## Finding a crystal with a required maximum atomic spin moment among crystals that contain nickel

In this example we ask which of 10 crystals that contain nickel has a maximum atomic spin moment of 2.081 μB, within 0.090 μB. The maximum atomic spin moment is calculated for one candidate at a time, using r2SCAN+rVV10 in the unnamed code. All structures had been relaxed beforehand, using PBEsol. We start from earlier calculations, which provide the density of states near the Fermi level of each candidate. The following table summarizes them.

```
candidate          DOS within 0.2 eV of the Fermi level (states/eV per atom)
FeNi (P4/mmm)                                                          0.552
GdNi5 (P6/mmm)                                                         0.727
Co2Ni2Cu (R-3m)                                                        0.895
NiPd (P4/mmm)                                                          1.256
MnFe4Ni5 (P2/m)                                                        0.561
Co2Ni2PdPt (P3m1)                                                      1.006
AlCoNi2 (R-3m)                                                         0.809
FeNi2 (I4/mmm)                                                         0.626
CoNiRu (P2_1/m)                                                        1.038
Ni3Pd4 (R-3m)                                                          0.903
```

Among crystals that contain nickel, a higher density of states near the Fermi level has mostly gone together with a smaller maximum atomic spin moment in earlier results. This helps us decide which candidate to try next.

We begin with GdNi5. Its maximum atomic spin moment comes out as 6.940 μB.

Since the value is too high, the next candidate should have a higher density of states near the Fermi level. We take NiPd (1.256 states/eV per atom) and find 0.949 μB.

The result falls short of the target. Following the rule of thumb, we move to a lower density of states near the Fermi level and calculate CoNiRu, whose density of states near the Fermi level is 1.038 states/eV per atom. The result is 1.796 μB.

If we draw a straight line through the last two results, we expect the target near a density of states near the Fermi level of 0.965 states/eV per atom. The closest remaining crystal is Co2Ni2PdPt (1.006 states/eV per atom), which yields 2.097 μB.

With this result we have found the crystal we were looking for, and no further candidates need to be examined.